This memo tracks a search over 12 films that contain selenium. Target electron affinity: 3.551 eV, within 0.040 eV. Runs use HSE06@PBE in GPAW, one crystal at a time. Geometry relaxation was done with a different method, PBEsol, before these calculations. Band gap for each candidate, known from earlier calculations:

```json
[
  {"candidate": "LiBiTeSe(100)", "crystal structure": "Pmn2_1", "film": "6.7 Å", "band gap (eV)": 1.1},
  {"candidate": "Zn4TeSe2S(11-20)", "crystal structure": "P3m1", "film": "4.0 Å", "band gap (eV)": 3.8},
  {"candidate": "Ge4SnTe3Se2(010)", "crystal structure": "Cm", "film": "8.2 Å", "band gap (eV)": 1.0},
  {"candidate": "Se2C5O8(0001)", "crystal structure": "–", "film": "8 Å, Se at the surface", "band gap (eV)": 2.6},
  {"candidate": "ZnCd2Te2Se(11-20)", "crystal structure": "P3m1", "film": "6.6 Å", "band gap (eV)": 2.3},
  {"candidate": "Ga2Se3(0001)", "crystal structure": "P6_122", "film": "9.6 Å", "band gap (eV)": 2.1},
  {"candidate": "LaBiSe2O(101)", "crystal structure": "P4/nmm", "film": "7.9 Å", "band gap (eV)": 0.8},
  {"candidate": "MgCdSe2(11-20)", "crystal structure": "P3m1", "film": "8.5 Å", "band gap (eV)": 2.9},
  {"candidate": "CdPbSeS(11-20)", "crystal structure": "R3m", "film": "8.0 Å", "band gap (eV)": 2.2},
  {"candidate": "Ga2SeS2(010)", "crystal structure": "Cc", "film": "6.6 Å", "band gap (eV)": 2.9},
  {"candidate": "Zn2TeSe(11-20)", "crystal structure": "R3m", "film": "6.2 Å", "band gap (eV)": 2.4},
  {"candidate": "MgZnSe2(11-20)", "crystal structure": "R3m", "film": "8.2 Å", "band gap (eV)": 3.2}
]
```

Guide for the choice: among films that contain selenium, a larger band gap has mostly come with a smaller electron affinity in earlier results.

1. Run 1 is Se2C5O8(0001). The electron affinity comes out at 3.032 eV.
2. Too low, so we look for a smaller band gap. LiBiTeSe(100) has 1.1 eV. It gives 4.103 eV.
3. The last two results, on a straight line, point to a band gap of about 1.9 eV. Ga2Se3(0001) (2.1 eV) is nearest and gives 4.235 eV.
4. Ga2Se3(0001) breaks the rule of thumb. Its result is further from the target, so the band gap alone is not enough. The search continues. Since that is too high, Zn2TeSe(11-20), with a larger band gap of 2.4 eV, is next. Result: 3.493 eV.
5. By a straight line through the last two results, the target lies near 2.4 eV in band gap. ZnCd2Te2Se(11-20) is closest at 2.3 eV. It gives 3.558 eV.

That matches the target of 3.551 eV. This is the crystal sought.